For BaTiO3 (Amm2), the biaxial strain in the (010) plane was sought at which the calculated effective electron mass equals 0.625 mₑ within 0.005 mₑ. All runs used PBEsol in CP2K. At -1.5, -0.75, 0, +0.75 and +1.5 %, and at no other setting, runs could be performed.

Starting at 0 %, the calculation yields 0.670 mₑ. A second run at +1.5 % is needed, since the first value lies above the target and says nothing about the direction. It returns 0.728 mₑ. A straight line through the last two runs reaches the target at about -1.16 %. The nearest available setting is -1.5 %, which gives 0.628 mₑ. Since this is within the tolerance, no further runs are needed, and the search is complete after three runs.